Looking for the pressure that gives Hf2GeO6 (C222) the wanted lattice parameter b

This search looks for the pressure that brings the lattice parameter b of Hf2GeO6 (C222) to 10.0140 Å (tolerance 0.0100 Å). Calculations use SevenNet-0 in SevenNet. The available settings are limited to 0, 0.5, 1 and 2 GPa, and the answer must be sought among these.

The first run, at 0 GPa, gives 10.1587 Å. The value so far is too high. Since pressure usually shortens the lattice parameters, the next run uses 0.5 GPa, which gives 10.0477 Å. Still not there, though the direction is right. At 1 GPa we get 10.0081 Å. That is within the tolerance, so the search stops here after three runs. For the record, interpolation between runs puts exactly 10.0140 Å at about 0.926 GPa.